Identifying, among crystals that contain zirconium, a crystal with the required mean nearest-neighbour distance

Calculations with UPET, using PET-MAD-S 1.6, are performed candidate by candidate in order to find which of 13 crystals that contain zirconium has a mean nearest-neighbour distance of 2.77 Å, within 0.04 Å.

The following table lists the known mean atomic mass of all candidates.

```
candidate	structure	mean atomic mass (u)
Zr2SbAs3S12	Pm	50.76
Sr2ZrCN4	C2/m	41.81
ZrTiSi3Ge	C222	49.33
Ca4Zr3HfTe12	P-1	107.18
ZrTiSe4	P-4m2	75.83
ZrHf2SnSe8	P1	99.89
Zr2HfSe6	Immm	92.75
ZrAuPb2	P4/nmm	175.65
Zr2Nb2CN3	R-3m	52.79
BaZrSb6	C2/m	119.89
Sr3ZrTi2O9	P4/mmm	39.59
Zr3GeO8	Immm	39.52
ZrTiO4	I-4m2	33.85
```

Which candidate to try is decided with reference to crystals that contain zirconium, for which earlier work shows that a higher mean atomic mass is mostly accompanied by a larger mean nearest-neighbour distance. We begin with ZrTiSi3Ge, which gives 2.62 Å. This is too low, so a crystal with a higher mean atomic mass is taken next: ZrTiSe4, whose mean atomic mass is 75.83 u. It gives 2.59 Å. That ZrTiSe4 moves the result away from the target indicates that the mean atomic mass is only a partial guide. The search is continued. Being too low, the result points towards a higher mean atomic mass. The choice falls on Zr2HfSe6 (92.75 u), which gives 2.76 Å. After three runs, Zr2HfSe6 is found to meet the target of 2.77 Å, with 2.76 Å.